**Picking a crystal by formation energy from among crystals of four elements**

Let's find a crystal among 10 crystals of four elements whose formation energy is -1.36 eV/atom, within 0.09 eV/atom. We run CP2K with PBE on one candidate at a time. The table below gives the mean atomic mass of each candidate, which we know in advance.

\begin{tabular}{lr}
\hline
candidate & mean atomic mass (u) \\
\hline
TaInS2O2 (Cmmm) & 65.31 \\
Sr2YInTe5 (Cmc2\_1) & 113.00 \\
Fe2Co2NiPt (P4/mmm) & 80.55 \\
Na2AuBr2Cl (P3m1) & 73.03 \\
PbBiSbO6 (P312) & 70.44 \\
NbWCN (P3m1) & 75.69 \\
AlTlAsP (P3m1) & 84.31 \\
Sr2HfPbO6 (P4/mmm) & 65.69 \\
AuSn2SbTe5 (P3m1) & 132.68 \\
Li2MgNb2O7 (I4/mmm) & 28.00 \\
\hline
\end{tabular}

Earlier results for crystals of four elements show that those with a higher mean atomic mass mostly have a higher formation energy, and we use this to guide the choice.

1. Our first choice is Na2AuBr2Cl, and we get -1.08 eV/atom.
2. The result exceeds the target. The next choice, TaInS2O2, has a lower mean atomic mass of 65.31 u and gives -1.41 eV/atom.

This result is close enough to -1.36 eV/atom, which makes it the crystal we were after.